Which thickness of a film with (110) faces gives Al2Ru (I4/mmm) the right work function

At which thickness of a film with (110) faces does Al2Ru (I4/mmm) reach a work function of 4.49 eV, within 0.01 eV? We answer that by running PBE calculations in GPAW. The runs are limited to 4.5, 8.9, 13.4 and 17.8 Å, with nothing in between.

Our first run is at 13.4 Å, and it comes out at 4.39 eV. We're under the target. To see which way things go, we try 8.9 Å, and that gives 4.42 eV. That moved us toward the target but not all the way, so we push on to 4.5 Å. It gives 4.49 eV. That's within the tolerance of the target, so we can stop here.